At which biaxial strain in the (110) plane does the mean nearest-neighbour distance of Ga2Pt (antifluorite) reach 2.575 Å, to within 0.002 Å? Calculations with PET-MAD-S 1.6 in UPET 0.3.1 can answer that. Here the choice is restricted: a run can be set up at -3, -2, -1 and 0 %, but nowhere else.

To begin with, a calculation at -2 % yields 2.554 Å. The result so far is too low, and physics points the way: stretching a crystal usually moves its atoms apart. Moving accordingly to -1 % gives 2.566 Å.

By a linear estimate from the last two runs, the target lies near -0.2 %. The run at 0 %, the nearest setting available, gives 2.576 Å. That is within the tolerance, so the search ends after three runs.